Using PBE in VASP, we will calculate the mean nearest-neighbour distance of 15 crystals that contain barium one by one until we find one at 2.758 Å, allowing a deviation of 0.040 Å.

As a starting point, the known mean atomic mass of every candidate is listed in the table below.

| candidate | structure | mean atomic mass (u) |
|---|---|---|
| BaZrO2F2 | R3m | 49.8 |
| BaZrS2 | R-3m | 73.2 |
| BaHf2SnO6 | I-42m | 70.9 |
| BaCu | P6_3/mmc | 100.4 |
| BaCd2As2 | P-3m1 | 102.4 |
| BaInF3 | cubic perovskite | 61.8 |
| BaSrZrHfO6 | P4mm | 59.1 |
| BaCaLuAsO6 | P4_2/mmc | 52.3 |
| BaB2C6 | Amm2 | 25.7 |
| Ba2NaLiBi2 | P-62m | 120.4 |
| Ba3Zr2SnO9 | P-3m1 | 57.1 |
| BaLiBiTeO6 | F-43m | 57.7 |
| BaAu4Bi2 | R-3m | 191.9 |
| Ba2As2O5 | P2_1/c | 56.1 |
| BaSrH4 | P4/mmm | 38.2 |

Earlier results for crystals that contain barium show that those with a higher mean atomic mass mostly have a larger mean nearest-neighbour distance. We can use this to guide the choice.

First on the list is BaSrZrHfO6, which gives a mean nearest-neighbour distance of 2.253 Å.

This is too low, so a crystal with a higher mean atomic mass is taken next: BaCd2As2, with 102.4 u. It gives 2.894 Å.

Using a straight line through the two latest results, the estimate is a mean atomic mass of about 93.2 u. Of the candidates left, BaCu (100.4 u) is closest, and its result is 2.965 Å.

This time the rule of thumb did not hold: BaCu took us further from the target. Clearly the mean atomic mass is not the only factor, so we go on. Because the result is too high, we choose BaZrS2, whose mean atomic mass of 73.2 u is lower. Its result is 2.779 Å.

That value is close enough to the target of 2.758 Å, and this crystal is the one the search was after. It took four runs.